The question is which of 16 crystals of three elements has an elastic constant C13 of 87.4 GPa, within 3.0 GPa. I calculated candidates one at a time using CHGNet 0.3.0 in the chgnet package. Earlier calculations already give the volume per atom for all candidates. Here they are:

```
candidate	structure	volume per atom (Å³)
ScIn3N4	R3m	15.78
ZnSnN2	P3m1	14.08
BaIn2As2	P6_3/mmc	31.86
MgCo2O3	P3m1	12.27
In2MoO6	P4_2/mnm	12.83
GaAlP2	P-4m2	20.90
Mg5CoO6	P3m1	12.30
NaSbO3	R-3	13.57
MgCuO2	P3m1	11.87
ZnSiN2	P3m1	10.79
GaInAs2	P3m1	26.64
ZnGeN2	P3m1	12.01
GaAlAs2	P-4m2	23.71
Ba2PbO4	I4/mmm	18.46
Al2MoO6	P4_2/mnm	9.96
Ba2SnO4	I4/mmm	17.09
```

The choice follows a trend seen earlier among crystals of three elements, where a larger volume per atom mostly goes with a lower elastic constant C13.

The first candidate is BaIn2As2, and its elastic constant C13 comes out as 23.6 GPa. Below the target, so I went to a smaller volume per atom. Ba2SnO4 (17.09 Å³) gives 65.6 GPa. To bring the value up I chose MgCo2O3, with a smaller volume per atom (12.27 Å³). It gives 70.0 GPa. Since the result is below the target, I picked Al2MoO6, with a smaller volume per atom of 9.96 Å³. Its result is 132.1 GPa. A straight line through the last two results puts the target at a volume per atom of about 11.62 Å³. The nearest candidate left is MgCuO2 (11.87 Å³), and it gives 88.1 GPa. That matches the target of 87.4 GPa within the tolerance, so this crystal is the one, found after five runs.